For CaF2 (fluorite), find the strain along [001] under uniaxial stress that gives a minimum direct gap of 7.478 eV, to within 0.005 eV. You compute each setting with PBEsol in FLEUR. You can run the calculation only at 0, +0.5, +1 and +1.5 %.

The first run, at +1.5 %, gives 7.378 eV. Since the first run sits at an end of the available range and falls short of the target, the search continues on the one side that is left. The next run uses +0.5 % and gives 7.446 eV. Drawing a straight line through the last two results puts the target near +0.03 %. The run at 0 %, the nearest setting, gives 7.478 eV. The value is within the tolerance, and the search ends after three runs.

All runs from the steps above appear in the next table, in the order in which they were made.

| strain (%) | minimum direct gap (eV) |
|---|---|
| 1.5 | 7.378 |
| 0.5 | 7.446 |
| 0 | 7.478 |